Among 13 crystals that contain nickel, the question is which has a longitudinal speed of sound of 6.6 km/s, within 0.1 km/s. To answer it, candidates are calculated in turn with PET-OMat-S in UPET 0.3.1.

For all candidates the mean atomic mass is known beforehand. The table below gives it.

| candidate | structure | mean atomic mass (u) |
|---|---|---|
| VCo2Ni2Mo | C2 | 63.7 |
| InNi | CsCl type | 86.8 |
| TiNiSi4 | R-3m | 36.5 |
| Zr4Ni3PdSn4 | P-43m | 93.5 |
| FeCoNi2Si8 | P4mm | 38.1 |
| CoNiRhRu | Pm | 80.4 |
| Al3CoNi | R3m | 39.7 |
| Al6Ni2CuPt | P3m1 | 53.8 |
| CoNi6IrSi4Ge4 | Pm | 62.9 |
| Al4Ni3Ru | Im-3m | 48.1 |
| NbNi4Sn | F-43m | 74.4 |
| CoNiSi | half-Heusler | 48.6 |
| TaNiSi | half-Heusler | 89.2 |

Within crystals that contain nickel, the longitudinal speed of sound has mostly been lower where the mean atomic mass is higher, according to earlier results. This rule, limited to crystals that contain nickel, steers the choice of candidates.

First calculated is Zr4Ni3PdSn4, and the result is 5.2 km/s. The result falls short, and the next choice is Al6Ni2CuPt, whose mean atomic mass of 53.8 u is lower. It yields 6.1 km/s. Because this is too low, we try Al3CoNi, which has a lower mean atomic mass (39.7 u), and obtain 6.1 km/s. The value is too low. A lower mean atomic mass should help, so TiNiSi4 (36.5 u) is next. Its result is 7.1 km/s. The value is too high. A higher mean atomic mass should help, so FeCoNi2Si8 (38.1 u) is next. Its result is 6.6 km/s. That is within the tolerance of the target, and this crystal is the one we wanted.